The task here is to find the biaxial strain in the (0001) plane at which CuAu3Sn4 (P-3m1) has a mean nearest-neighbour distance of 2.7629 Å, allowing 0.0006 Å either way. The calculations use PBE in VASP 6.6.1. I can only run the calculation at the following settings: -2, -1, 0, +1 and +2 %.

My first run is at +2 %. The result is 2.7677 Å. My result is too high at this point. Since stretching a crystal usually moves its atoms apart, the next setting should be 0 %. It gives 2.7627 Å. This is within the tolerance, so the search ends here.